This section identifies a crystal among 11 crystals that contain strontium whose basal-plane lattice thermal conductivity at 300 K equals 7.41 W/(m K) within 0.20 W/(m K). Each candidate is calculated in turn with PBEsol in VASP.

Earlier calculations provide the Debye temperature of each candidate, listed in the following table.

```
candidate         elastic Debye temperature (K)
SrZn2N2 (P-3m1)                             510
SrMg2As2 (P-3m1)                            352
Sr2IN (R-3m)                                263
SrAs2O6 (P-31m)                             507
SrClF (P4/nmm)                              317
Sr2PCl (R-3m)                               264
SrBi2O6 (P-31m)                             300
SrSnB2O6 (R-3)                              485
SrMg2Sb2 (P-3m1)                            268
SrMg2AsP (P3m1)                             393
Sr2BrN (R-3m)                               291
```

We select candidates using earlier results for crystals that contain strontium, in which a higher Debye temperature mostly accompanies a higher basal-plane lattice thermal conductivity at 300 K.

The first candidate is SrAs2O6, whose basal-plane lattice thermal conductivity at 300 K comes out at 14.74 W/(m K). A lower Debye temperature should lower the result, so we calculate Sr2BrN, with 291 K, and find 3.77 W/(m K). From a straight line through the two most recent results, the target corresponds to a Debye temperature of about 363 K. The closest remaining crystal is SrMg2As2 (352 K), with a result of 7.34 W/(m K). This makes it the crystal sought, and the search stops here.